Using rev-vdW-DF2 in VASP, runs on GeSn4C3 (P3m1) are made at several values of pressure until the volume per atom comes to 18.3 Å³, within 0.1 Å³. No settings other than 0, 2, 4 and 8 GPa could be computed in this series.

At 0 GPa, the result was 19.0 Å³. The present result is too high, and because pressure lowers the volume per atom, the appropriate side of the range is clear. The next run, at 4 GPa, returned 18.3 Å³. The result agrees with the target of 18.3 Å³ within the tolerance, so no further runs are needed. The search took two runs.